What we set out to find was the biaxial strain in the (010) plane that brought the in-plane stress of SnO2 (Pbcn) to 3.43 GPa within 0.60 GPa, using PET-MAD-S 1.6 calculations in UPET. Only the settings -2, -1, +1 and +2 % are admissible for the calculations.

The first run, at +2 %, gave 6.28 GPa.

At this point the value was too high. We knew that more stretching needs more tensile stress, so we moved to −1 %, which gave −3.38 GPa.

From the last two runs, a linear estimate gave about +1.1 %. We could not run exactly there, so we took +1 % and got 3.12 GPa.

So +1 % did it, with 3.12 GPa.